For In4Sb3As (P-43m), the share of In replaced by Al is sought at which the shear modulus comes to 23.56 GPa, with a tolerance of 0.40 GPa. Each run uses MACE-MPA-0 as implemented in MACE. The available runs are restricted to the settings 0, 25, 50, 75 and 100 %.

The search starts at 100 %, where the result is 26.69 GPa.

Because the initial run was made at the extreme setting and its value was too high, the search could continue in one direction only. At 50 % the value is 21.36 GPa.

The last two results, joined by a straight line, reach the target at roughly 71 %. At 75 %, the nearest available setting, the result is 23.71 GPa.

This meets the target within the tolerance, and the search is concluded.